Here, 10 crystals that contain antimony are candidates for an effective hole mass of 0.17 mₑ, with a tolerance of 0.01 mₑ. Their effective hole masses are calculated singly with r2SCAN+D3(BJ)-ATM, run in the unnamed plane-wave code, until one fits. Earlier calculations provide the band gap of each candidate, as listed below.

| candidate | structure | band gap (eV) |
|---|---|---|
| AlGaIn2Sb3As | Cm | 0.46 |
| Al2In2SbAsP2 | Pmm2 | 1.15 |
| Bi2Sb2Te3Se3 | Cm | 0.70 |
| Ga5SbAs4 | Imm2 | 0.60 |
| Zn3Ga3Sb2AsS3 | Cm | 0.66 |
| Zn3Al3SbAs2Se3 | Cm | 1.54 |
| SbI3F8 | P-1 | 1.96 |
| Al2InSb3 | Cm | 1.19 |
| Zn3Al3Sb2AsSe3 | Cm | 1.06 |
| AgSbS | Pnma | 0.32 |

Among crystals that contain antimony, previous calculations indicate that a larger band gap usually goes with a larger effective hole mass. This trend informs which candidate to examine next.

The search starts with Al2In2SbAsP2, which gives 0.21 mₑ. With the value above the target, Zn3Al3Sb2AsSe3 is chosen for its smaller band gap of 1.06 eV. Its result is 0.27 mₑ. Despite its band gap, Zn3Al3Sb2AsSe3 leaves the value further from the target than before. The guide is imperfect, and the search goes on from here. Since the value is too high, the next candidate should have a smaller band gap. Bi2Sb2Te3Se3, with 0.70 eV, gives 0.27 mₑ. The result exceeds the target, and the search turns to a smaller band gap. The choice is Zn3Ga3Sb2AsS3, at 0.66 eV, which yields 0.17 mₑ. This crystal fulfils the requirement, and no further candidates need to be examined.